A crystal with a longitudinal speed of sound of 5.870 km/s, to within 0.100 km/s, is to be found among 11 crystals of three elements. Each candidate is calculated in turn with PBEsol in VASP 6.6.1.

Known values of the mean atomic mass for the candidates are given in the following table.

| candidate | structure | mean atomic mass (u) |
|---|---|---|
| CdHgS2 | P-4m2 | 94 |
| SrMgO2 | P4/mmm | 36 |
| MgGeS3 | R-3 | 39 |
| Cs3BrCl2 | P-6m2 | 92 |
| CsK2P | Heusler | 61 |
| InTlPt | half-Heusler | 171 |
| Hf2GaC | P6_3/mmc | 110 |
| Ca3SiS | Imma | 36 |
| InAsO4 | I4_1/a | 42 |
| Sc3TiRu4 | Im-3m | 73 |
| In2SbP | R3m | 96 |

Earlier results for crystals of three elements show that those with a higher mean atomic mass mostly have a lower longitudinal speed of sound. This was used to guide the choice of candidates. For the first candidate, MgGeS3, a value of 5.983 km/s is found. The last value lies above the target. Moving to a higher mean atomic mass, CsK2P (61 u) is calculated, and 3.070 km/s is obtained. A straight line through the last two results puts the target at a mean atomic mass of about 40 u. Of the remaining candidates, InAsO4 comes closest with 42 u, and it gives 5.931 km/s. The target 5.870 km/s is thereby met, so this crystal was taken as the one looked for.